We searched for the share of Si replaced by Pb that brings the density of LaZn3Si2 (P6/mmm) to 7.05 g/cm³ within 0.10 g/cm³, calculating each setting with PBEsol in VASP. The available runs are restricted to 0, 25, 50, 75 and 100 %, and intermediate settings were not computed.

We started at 0 %, which gives 6.14 g/cm³.
With the first run at an extreme setting giving too low a value, there was only one way to go, and 25 % was run next, giving 6.98 g/cm³.
The result falls within the tolerance, so no further runs are needed. In total the search took two runs.